Among 13 crystals that contain germanium, the aim is a minimum direct gap of 1.96 eV (tolerance 0.10 eV). Candidates are calculated one by one using AM05 in SIESTA 5.4.2. The crystal structures were relaxed beforehand with PBEsol.

The table lists each candidate with its known mean atomic mass.

| candidate | structure | mean atomic mass (u) |
|---|---|---|
| Ge2SnSe3 | P3m1 | 83.5 |
| SiGe | zinc blende | 50.4 |
| Ge3TeSeS | P3m1 | 76.1 |
| Si5GeN8 | Pm | 23.2 |
| SiGe | C2/m | 50.4 |
| SiGe | C2/c | 50.4 |
| GeS2 | I-42d | 45.6 |
| Cu2GeS3 | Cc | 49.3 |
| Hf2GeN4 | P2_1/m | 69.4 |
| GeSn2N4 | P2_1/m | 52.3 |
| Si3Ge3N8 | R3 | 29.6 |
| GeSn4Te4Se | R3m | 113.7 |
| Ge2Bi2Te5 | Cm | 133.5 |

Guided by earlier results for crystals that contain germanium, in which the minimum direct gap is mostly smaller where the mean atomic mass is higher, the search proceeds accordingly. The search begins with GeSn2N4. Its calculated minimum direct gap is 0.60 eV. The value is too low. Next comes Si5GeN8, with a lower mean atomic mass of 23.2 u, giving 4.13 eV. From a straight line through the latest two points, the target corresponds to a mean atomic mass of about 41.1 u. We calculate GeS2 (45.6 u), the closest match, and obtain 2.68 eV. The value is too high. Next comes SiGe (zinc blende), with a higher mean atomic mass of 50.4 u, giving 1.90 eV. The search concludes with this crystal, which matches the target.